Calculations with PBEsol in the unnamed code were used to find the biaxial strain in the (010) plane at which ScVMo2 (P2/m) has a minimum optical phonon frequency of 121.16 cm⁻¹, within 0.30 cm⁻¹. Only -1.5, 0, +1.5 and +3 % are available as settings for these runs.

The first run, at +1.5 %, gave 121.81 cm⁻¹. Too high a value was obtained, and one run does not show which way to go. A second run at 0 % gave 125.53 cm⁻¹. The direction was wrong, so the search turned to the other side, to +3 %, which gave 120.98 cm⁻¹. The tolerance is met by this value, so the search was concluded. An interpolation between the runs places exactly 121.16 cm⁻¹ at about +2.67 %.

Below, each of the runs is listed in the order in which it was done.

```
strain (%)  min. optical phonon at Γ (cm⁻¹)
1.5                                  121.81
0                                    125.53
3                                    120.98
```